Search over pressure for a wanted density of V5CN4 (R-3m)

Sought: the pressure at which V5CN4 (R-3m) has a density of 6.268 g/cm³, within 0.010 g/cm³. Calculations with PET-MAD-S 1.6 in UPET. The available settings are limited to 0, 3, 6 and 9 GPa.

The first run, at 0 GPa, gives 6.159 g/cm³.

Current value: too low. Because pressure raises the density, the search moves to 6 GPa and obtains 6.293 g/cm³.

The target lies between the results at 0 GPa and 6 GPa, so next 3 GPa: 6.227 g/cm³.

Neither 3 GPa nor 6 GPa, the two settings whose results enclose 6.268 g/cm³, is within tolerance. 6 GPa is closer, giving 6.293 g/cm³. A straight line between them places the target at approximately 4.9 GPa.